The aim was to find the strain along [001] under uniaxial stress at which the transverse strain of ZrHfSe4 (I-4m2) reached −0.08 % within 0.02 %. This was determined from PBEsol calculations in VASP. The grid of settings comprised -3, -1.5, +1.5 and +3 % only.

Starting at +3 %, we obtained −0.18 %.

Because a crystal that is stretched in one direction usually shrinks across it, and the result up to that point was too low, −1.5 % was chosen next. It gave 0.10 %.

The straight line through the previous two runs crossed the target at about +1.4 %. At +1.5 %, the setting nearest to this, the value was −0.09 %.

This was within the tolerance, and the search ended.

Each calculation reported in this section appears in the table below, in the order in which it was run.

| strain (%) | transverse strain (%) |
|---|---|
| 3 | −0.18 |
| −1.5 | 0.10 |
| 1.5 | −0.09 |